Which of 13 crystals of four elements has a minimum direct gap of 4.008 eV within 0.200 eV? Candidates calculated in turn with PBE using Quantum ESPRESSO 7.5. Candidates with their known mean atomic mass:

| candidate | structure | mean atomic mass (u) |
|---|---|---|
| Sr2TaInO6 | P4/mmm | 56.70 |
| Zn2Cd2SeS3 | P3m1 | 66.34 |
| Y2Al3BN6 | P3m1 | 29.47 |
| LaCr2BO6 | R32 | 34.97 |
| Na2ZnSi2O6 | Fdd2 | 23.96 |
| Au2AsPO8 | C2 | 52.32 |
| Cs2LiYCl6 | Fm-3m | 57.44 |
| Cs2SnPbBr6 | P4/mmm | 107.12 |
| CuBiSCl2 | Cmcm | 75.10 |
| NaLiCo2O4 | P2/m | 26.47 |
| CaHClO | P6_3mc | 23.13 |
| La2CdP2Te | P-6m2 | 96.63 |
| MgZn2TeS2 | Imm2 | 57.80 |

Guide for the search: in earlier results for crystals of four elements, minimum direct gap mostly falls as mean atomic mass rises, a higher mean atomic mass going with a smaller minimum direct gap. The first candidate, La2CdP2Te, gives 1.533 eV. This is too low, so the next candidate has a lower mean atomic mass: Au2AsPO8, with 52.32 u. It gives 1.729 eV. Below target, so lower mean atomic mass next: CaHClO, mean atomic mass 23.13 u, gives 5.279 eV. Linear estimate: mean atomic mass about 33.58 u. Closest remaining candidate LaCr2BO6 (34.97 u): 1.438 eV. From the last two results, linearly, target at mean atomic mass ≈ 27.05 u. NaLiCo2O4 comes closest with 26.47 u and gives 0.881 eV. Away from the target with NaLiCo2O4, contrary to what mean atomic mass suggested. Continuing the search. To bring the result up, Na2ZnSi2O6 is calculated next, with a lower mean atomic mass of 23.96 u. It gives 3.898 eV. This is the crystal sought. Search closed.